**Matching a given band gap among crystals that contain phosphorus**

Among 12 crystals that contain phosphorus, the one with a band gap of 1.4 eV, within 0.1 eV, is sought. Candidates are calculated one after another with AM05, using SIESTA. These calculations used structures relaxed in advance with r2SCAN.

The following table gives the known mean atomic mass of every candidate.

| candidate | structure | mean atomic mass (u) |
|---|---|---|
| OsP2 | Pnnm | 84.06 |
| Ga2InP3 | P6_3mc | 57.86 |
| GaIn2AsP2 | Cc | 72.71 |
| ZrNiP2 | P4/nmm | 52.97 |
| BP | zinc blende | 20.89 |
| Al7Sb2As4P | R3m | 54.50 |
| Hg2GeSnAs3P | P1 | 106.03 |
| Nb2AsP | Cm | 72.93 |
| GaIn5As2P4 | P1 | 76.46 |
| Al4GaAsP4 | R3m | 37.65 |
| CsP2H5O8 | P-1 | 20.49 |
| AlGaIn3P5 | Imm2 | 59.60 |

In selecting candidates, use was made of the observation that crystals that contain phosphorus with a higher mean atomic mass mostly have a smaller band gap, according to earlier results.

The first calculation, for GaIn5As2P4, yields a band gap of 0.5 eV. To raise the result, a candidate with a lower mean atomic mass is selected: AlGaIn3P5 (59.60 u), giving 1.2 eV. A straight line through the last two results puts the target at a mean atomic mass of about 54.78 u. Of the remaining candidates, Al7Sb2As4P comes nearest, with 54.50 u, and gives 0.6 eV. The calculation for Al7Sb2As4P moved the result away from the target, in contradiction to the rule of thumb. The mean atomic mass alone does not decide the outcome, and further candidates are calculated. Since the result is too low, ZrNiP2 is chosen next for its lower mean atomic mass of 52.97 u. Its calculated value is 0.0 eV. For ZrNiP2, the value departs from the target against the expected trend. This shows that other factors besides the mean atomic mass play a part. The search continues. Since the result is too low, Al4GaAsP4 is chosen next for its lower mean atomic mass of 37.65 u. Its calculated value is 1.4 eV. Its value lies within the tolerance, and it is thus the crystal sought.